At which biaxial strain in the (001) plane does the band gap of GaAlSb2 (P-4m2) come to 0.25 eV, within 0.01 eV? Calculations with PBEsol in GPAW 26.7.0 are used to answer this. Calculations are available only at the following settings: 0, +0.75, +1.5 and +2.25 %.

The search begins at +0.75 %, which gives 0.39 eV. This is too high, and one run does not show which way to move, so a second run is made at 0 %. It gives 0.45 eV.

On a straight line through the two latest runs, the target falls at about +2.50 %. At +2.25 %, the nearest setting, the value is 0.25 eV. That is close enough to 0.25 eV, and no further runs are made. In total three runs were needed.